**Selection of a crystal from crystals of space group Pmmm that contain platinum by its maximum atomic spin moment**

Target: a maximum atomic spin moment of 2.99 μB, within 0.06 μB. Candidates: 11 crystals of space group Pmmm that contain platinum. Each is calculated in turn with PBEsol in GPAW 26.7.0.

Input data: the mean nearest-neighbour distance of each candidate, from earlier calculations.

\begin{tabular}{lr}
\hline
candidate & mean nearest-neighbour distance (Å) \\
\hline
FeCoPdPt & 2.6391 \\
FeNiPdPt & 2.6260 \\
CoCu2Pt & 2.5192 \\
Fe2Ni2Pt3Ir & 2.6123 \\
MnNiPdPt & 2.6379 \\
CoNiPdPt & 2.6022 \\
FeCoNiPt & 2.5476 \\
Fe2PdPt & 2.6550 \\
FePd2Pt & 2.6704 \\
MnFePt2 & 2.6719 \\
Co2NiPt & 2.4366 \\
\hline
\end{tabular}

Guide for the search: earlier results for crystals of space group Pmmm that contain platinum. In these, the maximum atomic spin moment is mostly larger where the mean nearest-neighbour distance is larger.

1. The first calculation is for FeNiPdPt. The result is 3.09 μB.
2. The value lies above the target. So the next candidate should have a smaller mean nearest-neighbour distance. Fe2Ni2Pt3Ir is chosen, at 2.6123 Å. Its result is 3.02 μB.

The condition is fulfilled by this crystal. No further candidates are examined.